## Selecting among crystals that contain silicon by formation energy

Among 15 crystals that contain silicon, one is to be found whose formation energy equals -0.44 eV/atom within a tolerance of 0.10 eV/atom. The candidates are calculated one after another, with PBE+U in VASP 6.6.1. The table below lists the volume per atom of the candidates, taken from earlier calculations.

```
candidate      structure  volume per atom (Å³)
Gd2Ni4Si5           Cmcm                 15.53
Li2NdEuSi3          Cmcm                 20.67
NaNiSi3O8            P-1                 13.46
Gd6CdSi2Te14          P3                 31.00
FeAg2SiO4             Pc                 13.81
Li2Gd2SiGe          Pmmn                 20.52
Eu2AlIr4Si4         Cmcm                 18.81
RbGd2Si4            Ima2                 25.47
MnFeSiO4      P2_12_12_1                 11.69
MgNiSiO4            Pnma                 10.51
GdCo12Si6           R-3m                 12.58
Cs2Mn3SiF12         R-3m                 17.08
Eu6Mg23Si          Fm-3m                 27.19
Na2VSiO5          P4/nmm                 12.17
MnCu2SiO5         P4/nmm                 10.97
```

Earlier results for crystals that contain silicon show a tendency for a larger volume per atom to go with a higher formation energy, and this tendency guides the search.

The first candidate is NaNiSi3O8, and its formation energy is found to be -2.67 eV/atom. A value below the target calls for a crystal with a larger volume per atom. The choice falls on Eu6Mg23Si (27.19 Å³), which yields -0.09 eV/atom. The linear estimate from the last two results is a volume per atom of about 25.33 Å³. Since RbGd2Si4, at 25.47 Å³, is the closest candidate remaining, it is calculated next, giving -0.19 eV/atom. A straight-line estimate gives a volume per atom of approximately 21.17 Å³ for the target. Of the candidates left, Li2NdEuSi3 lies nearest, at 20.67 Å³, and a value of -0.51 eV/atom is found. This crystal meets the target within the tolerance, and no further candidates are examined after four runs.